We search 11 crystals that contain sodium for a mean nearest-neighbour distance of 3.05 Å, allowing 0.05 Å. The candidates are calculated one after another with PBEsol, using VASP. Each candidate's mean atomic mass is already available, as the table shows.

<table>
<tr><th>candidate</th><th>structure</th><th>mean atomic mass (u)</th></tr>
<tr><td>NaHg2</td><td>P6/mmm</td><td>141.4</td></tr>
<tr><td>NaSrP</td><td>half-Heusler</td><td>47.2</td></tr>
<tr><td>NaLiTa2Ge2O10</td><td>C2</td><td>43.6</td></tr>
<tr><td>Na8PtIrO8</td><td>P4/m</td><td>38.8</td></tr>
<tr><td>Na6S5O</td><td>P3</td><td>26.2</td></tr>
<tr><td>NaPbAs</td><td>P4_2/mmc</td><td>101.7</td></tr>
<tr><td>Ba2NaReO6</td><td>Fm-3m</td><td>58.0</td></tr>
<tr><td>Na2InH4O4F</td><td>P4/nmm</td><td>20.7</td></tr>
<tr><td>Na2NbBiO6</td><td>R-3</td><td>44.4</td></tr>
<tr><td>Na2TeH2O</td><td>Pm</td><td>31.9</td></tr>
<tr><td>NaLaHfSnO6</td><td>I-4</td><td>55.5</td></tr>
</table>

Among crystals that contain sodium, a higher mean atomic mass mostly goes with a larger mean nearest-neighbour distance, according to earlier results. We use this to choose the next candidate.

Our first choice is NaLaHfSnO6, and its mean nearest-neighbour distance is 2.15 Å.

Too low. A higher mean atomic mass should help, so the next candidate is NaPbAs, with a mean atomic mass of 101.7 u. It gives 2.78 Å.

To bring the value up, we pick a crystal whose mean atomic mass is higher: NaHg2, at 141.4 u. The result is 3.00 Å.

Since this result lies within the tolerance, this crystal is the one sought.